Which of these 13 crystals that contain magnesium has a c-axis lattice thermal conductivity at 300 K of 1.8 W/(m K), within 0.4 W/(m K)? We calculate the c-axis lattice thermal conductivity at 300 K one candidate at a time with r2SCAN in the unnamed plane-wave code.

Here is the mean atomic mass of each candidate, which we already know:

```
candidate           mean atomic mass (u)
Mg3ZnGe2O8 (R-3m)                   29.4
MgHgTe2 (P3m1)                     120.0
Mg2ZnCdO4 (P3m1)                    36.3
Mg2Zn2CdS5 (I-4m2)                  45.2
MgCd2Te3 (P3m1)                    105.3
Mg2ZnCdSe4 (P3m1)                   67.8
MgZn3SeS3 (P3m1)                    49.4
MgPb2SeS2 (P-3m1)                   97.0
MgAg2SnTe4 (I-42m)                 108.6
MgCdS2 (I-42d)                      50.2
MgHg4S5 (I-4m2)                     98.7
MgCd4Te3Se2 (R3m)                  101.5
Mg2ZnCd2Te5 (R3m)                   97.7
```

For crystals that contain magnesium, past results suggest that a lower c-axis lattice thermal conductivity at 300 K usually comes with a higher mean atomic mass. We pick candidates with that in mind.

1. We began with MgCd4Te3Se2, whose c-axis lattice thermal conductivity at 300 K comes out at 3.0 W/(m K).
2. That is too high, so we moved to a crystal with a higher mean atomic mass: MgCd2Te3, at 105.3 u. It gives 4.8 W/(m K).
3. With MgCd2Te3, the value went the wrong way. So the mean atomic mass is only part of the picture, and we continue. To bring the value down to the target, we chose a crystal with a higher mean atomic mass, namely MgHgTe2 at 120.0 u. The result is 1.6 W/(m K).

This is the one we were looking for, found after three runs.